**Determination of the strain along [110] under uniaxial stress at which BaSnO3 (cubic perovskite) attains a target transverse strain**

The aim is to find the strain along [110] under uniaxial stress at which the transverse strain of BaSnO3 (cubic perovskite) equals 0.359 % to within 0.030 %. Calculations were performed with PBE+rVV10L in VASP. Calculations are available only at -1.5, -0.75, +0.75 and +1.5 %.

A first run was made at -0.75 %. It gives 0.177 %. It is known that a crystal that is stretched in one direction usually shrinks across it. As the value so far is too low, the next run used -1.5 % and yielded 0.360 %. With this result inside the tolerance, the search is complete. It required two runs.